The question is at which thickness of a film with (110) faces the band gap of ZnS (zinc blende) reaches 4.33 eV, to within 0.02 eV. We answer it by calculation with PBE0@PBE in GPAW. For the structures themselves we relied on a previous relaxation with PBEsol. We should keep in mind that runs can only be made at the following settings: 3.8, 7.6, 11.4 and 15.1 Å.

The first run, at 7.6 Å, gives 4.42 eV. The value is above the target. With a single point the direction is not yet known, so a second run follows at 3.8 Å. It gives 4.76 eV. That moved away from the target. The next run is on the other side, at 11.4 Å, and gives 4.32 eV. This result is within the tolerance, so the search is finished.

The table below lists every run described above, in the order in which they were made.

```
thickness (Å),band gap (eV)
7.6,4.42
3.8,4.76
11.4,4.32
```